Search for the pressure that gives Si8SnC (R3m) a target density

The question is at which pressure the density of Si8SnC (R3m) reaches 3.131 g/cm³, within 0.010 g/cm³. Calculations with r2SCAN in VASP answer it. Calculations can be performed at 0, 3, 6 and 9 GPa and at no other setting.

A first run at 0 GPa gives 3.038 g/cm³.

Status: the value is too low. Known relation: pressure raises the density. Next setting: 3 GPa. Result: 3.134 g/cm³. The tolerance is met. The search concludes with two runs in total.